We looked for a crystal among 10 crystals that contain sulfur whose band gap is 1.5 eV, within 0.1 eV, calculating one candidate at a time using vdW-DF-cx in SIESTA. The geometries used here come from an earlier relaxation with r2SCAN, not with the method that produced the tabulated values.

Below are the candidates with their mean atomic mass, a property known in advance.

| candidate | structure | mean atomic mass (u) |
|---|---|---|
| GeBi2Te2S2 | I-4m2 | 115.70 |
| CsInMoS4 | F-43m | 67.42 |
| Ni4WMo3S16 | C2 | 50.81 |
| ZnS | R3m | 48.72 |
| SnS2 | Fd-3m | 60.94 |
| ZnS | rock salt | 48.72 |
| Cd7Te3Se3S | Cm | 102.76 |
| GaIn3S4 | I-42m | 67.80 |
| BaLi2GeS4 | I-42m | 44.01 |
| CsLiMoS4 | F-43m | 52.01 |

For crystals that contain sulfur, previous calculations suggest a simple rule: where the mean atomic mass is higher, the band gap is mostly smaller. The next candidate is picked accordingly.

The search begins with GaIn3S4, which gives 0.2 eV.

The value falls short, which points to a crystal with a lower mean atomic mass. Next is ZnS (R3m) (48.72 u), giving 2.4 eV.

A straight-line estimate through the last two results lands at a mean atomic mass of about 56.53 u. Since SnS2, at 60.94 u, is closest among the rest, it was run next and gave 1.1 eV.

A straight line through the last two results puts the target at a mean atomic mass of about 57.18 u. Of the crystals left, CsLiMoS4 comes nearest (52.01 u), and it gives 1.5 eV.

So this is the crystal we were after, and no further candidates need checking.